**Share of Ti replaced by Hf required for a target lattice parameter c in Ti3NiSi4 (Pm)**

Calculations with LDA in SIESTA 5.4.2 determine the share of Ti replaced by Hf at which Ti3NiSi4 (Pm) has a lattice parameter c of 6.3505 Å, to within 0.0400 Å. Runs are available only at 0, 33.3, 66.7 and 100 %.

The search begins at 100 %, with a result of 6.6132 Å. Run one sat at the edge of the available settings and came out too high. With one side left to search, 33.3 % is next. Result: 6.3721 Å. The result lies within tolerance. Total: two runs.